Which strain along [0001] under uniaxial stress gives TaGe2 (P6_222) a mean nearest-neighbour distance of 2.6686 Å, within 0.0010 Å? Each run is an r2SCAN calculation in VASP 6.6.1. Only the settings -0.5, 0, +0.5 and +1 % are open for runs.

At 0 % the calculation gives 2.6597 Å.

Current value: too low. It is known that stretching a crystal usually moves its atoms apart. This points to +0.5 % as the next setting, and it gives 2.6687 Å.

That is near enough to 2.6686 Å, so the search ends after two runs.